**Tuning the volume per atom of InAgSn (Cm) by biaxial strain in the (010) plane**

This memo records a search for the biaxial strain in the (010) plane at which InAgSn (Cm) reaches a volume per atom of 23.80 Å³, give or take 0.03 Å³. All runs use PBE in VASP 6.6.1. Only the following settings can be run: -2, -1, 0, +1 and +2 %.

The first run, at +2 %, gives 24.30 Å³. Status: the value is too high. From physics, stretching a crystal usually gives it more volume. I therefore ran +1 % next, which returned 24.19 Å³. The straight line through the last two results meets the target at about -2.5 %. At -2 %, the closest setting, the result is 23.63 Å³. From the last two runs, a linear estimate points to about -1.1 %, so I chose -1 % as the nearest available setting. It gives 23.80 Å³. This value is acceptable, and I stopped the search.